The question is which of 10 crystals of space group R-3m has a minimum direct gap of 1.5 eV, within 0.1 eV. We calculate the minimum direct gap one candidate at a time with LDA in FLEUR. The crystal structures had been relaxed beforehand with r2SCAN+D3(BJ).

The table gives the mean atomic mass of each candidate, which is known in advance.

| candidate | mean atomic mass (u) |
|---|---|
| HgBr2 | 120.1 |
| CdCl2 | 61.1 |
| MgTe | 76.0 |
| BS | 21.4 |
| ZrNCl | 46.9 |
| CdBr2 | 90.7 |
| BTe | 69.2 |
| Bi2Se3 | 131.0 |
| BSe | 44.9 |
| SiP | 29.5 |

Among crystals of space group R-3m, those with a higher mean atomic mass mostly have a smaller minimum direct gap, judging by earlier results. That shapes which candidate we try.

We start with SiP. Its minimum direct gap is 1.9 eV.

Since the value is too high, we try BSe, which has a higher mean atomic mass of 44.9 u. Result: 2.8 eV.

The result for BSe goes the opposite way from what the rule of thumb suggests. Clearly more than mean atomic mass is at play here. We keep going. Since the value is too high, we try CdBr2, which has a higher mean atomic mass of 90.7 u. Result: 2.7 eV.

That is too high, so we move to a crystal with a higher mean atomic mass: Bi2Se3, at 131.0 u. It gives 0.2 eV.

A linear estimate from the last two points lands at about 110.0 u for mean atomic mass. The closest remaining candidate is HgBr2 (120.1 u), which gives 1.5 eV.

So this is the one, and the search ends here.